The minimum direct gap of TiWO5 (I4mm) is to be brought to 0.848 eV, within 0.010 eV. The required pressure is found by runs with PBE, done in the unnamed code. Available settings: 0, 3, 6, 9 and 12 GPa. No other settings can be run.

First, 3 GPa is tried. It gives 0.796 eV.

The value is too low. Which way to go cannot be told from one run. A second run at 9 GPa gives 0.901 eV.

The last two runs are joined by a straight line. It meets the target at about 6.0 GPa. At 6 GPa, the nearest setting, 0.847 eV is found.

The tolerance is met, so no further runs are needed.